The question here is which biaxial strain in the (010) plane gives WMo3Te8 (Pmm2) a strain normal to the plane of −0.995 %, within 0.100 %. I calculated it with rev-vdW-DF2 in Quantum ESPRESSO 7.5. I have -2, -1, +1 and +2 % to choose from when setting up runs, and nothing in between.

At +1 % the result is −0.542 %. The result so far is too high. Since a crystal that is stretched in a plane usually gets thinner across it, I moved to +2 %, which gives −1.035 %. That is close enough to −0.995 %, so I ended the search here.